The task: find the biaxial strain in the (001) plane at which TiSiO4 (Cmmm) has an in-plane stress of -10.1 GPa, to within 0.9 GPa. We compute with rigid-ion Morse in LAMMPS. Only -2, -1, +1 and +2 % are available as settings for the runs.

The search begins at -1 %, which gives -4.7 GPa.

The current result is too high. We use the fact that more stretching needs more tensile stress and choose -2 % as the next setting. This run gives -9.9 GPa. That is close enough to the target -10.1 GPa, and the search ends. It takes two runs in total.